For TiNbO4 (Cmmm), we look for the biaxial strain in the (001) plane at which the volume per atom comes to 11.9 Å³, allowing a deviation of 0.1 Å³. Each run uses SevenNet-0 in SevenNet 0.13.0. Calculations are available only at the following settings: 0, +1, +2 and +3 %.

A first calculation at 0 % returns 11.5 Å³.

The value so far is too low. Because stretching a crystal usually gives it more volume, the next setting should lie on the side this indicates, so we try +1 %. It gives 11.6 Å³.

That step went the right way but not far enough, so the next run is at +3 %, further on. It gives 11.9 Å³.

Since this result is within the tolerance of the target, no further run is needed.